Task: find the pressure at which the band gap of WMoO6 (P4cc) reaches 0.676 eV, within 0.020 eV. Calculations with PBEsol in SIESTA answer this. Runs are possible only at 0, 2.5, 5 and 7.5 GPa.

At 0 GPa, the result is 0.628 eV.

The opening run at the end of the available range fell short of the target. With one side excluded, 5 GPa is tried next. It gives 0.778 eV.

The last two runs, joined by a straight line, meet the target at roughly 1.6 GPa. The next run is at 2.5 GPa: 0.715 eV.

Look at 0 GPa and 2.5 GPa. No other setting lies between them. The target of 0.676 eV falls between their results. But both results miss the tolerance. So the search ends with 2.5 GPa as the closest, at 0.715 eV. Drawing a straight line between the two results gives about 1.4 GPa.